We look for the biaxial strain in the (0001) plane that brings the minimum direct gap of ScAlO3 (R3c) to 6.66 eV, with a tolerance of 0.03 eV, using HSEsol calculations in VASP. Before these calculations, all structures were relaxed using PBEsol. Calculations are possible at -1.5, 0, +1.5 and +3 %, but not at any setting in between.

The first calculation is made at 0 % and gives 6.78 eV. Since the value is too high and one run cannot indicate the direction, we try +1.5 % next. This gives 6.64 eV. This result is close enough to the target, so no further runs are needed. By interpolation between the runs, the setting for exactly 6.66 eV is about +1.29 %.